Picking a crystal by band gap from crystals that contain tin

I look among 12 crystals that contain tin for one with a band gap of 1.31 eV, to within 0.06 eV. Each candidate is calculated in turn with HSE06@PBE in GPAW 26.7.0. I did not relax the structures with the method used for these numbers. They were relaxed with PBE+D3(BJ) first.

The mean atomic mass is already known for every candidate:

| candidate | mean atomic mass (u) |
|---|---|
| Sn3PbO4 (P4mm) | 78 |
| SnSeS (Pm) | 77 |
| MgSn5O6 (P4mm) | 59 |
| SnCl4 (I4/mmm) | 52 |
| Ge2SnSe3S3 (P31m) | 66 |
| MgSn3O4 (Cm) | 56 |
| ZnSnO2 (Cm) | 54 |
| PtSn2SeS5 (P3m1) | 75 |
| HfPt2SnS8 (C2/m) | 79 |
| GeSnBi3SbTe8 (Cm) | 140 |
| ZnSn3O4 (Amm2) | 61 |
| Zr2PtSnS8 (C2/m) | 63 |

I go by a trend from earlier results for crystals that contain tin: the ones with a higher mean atomic mass mostly have a smaller band gap.

1. The first crystal I calculate is GeSnBi3SbTe8, with a band gap of 0.29 eV.
2. Below target, so I go to Sn3PbO4, with a lower mean atomic mass of 78 u, and get 0.69 eV.
3. Since the value is too low, I pick ZnSnO2, whose mean atomic mass is lower at 54 u. Result: 2.24 eV.
4. Linear estimate: a mean atomic mass of about 68 u. Among the remaining crystals Ge2SnSe3S3 comes closest at 66 u. It gives 0.83 eV.
5. Too low, so next a crystal with a lower mean atomic mass: MgSn3O4, at 56 u. It gives 1.87 eV.
6. A straight line through the last two results puts the target at a mean atomic mass of about 61 u. Of the candidates left, ZnSn3O4 is nearest (61 u), and it gives 1.34 eV.

This is the crystal I was looking for, and the search ends after six runs.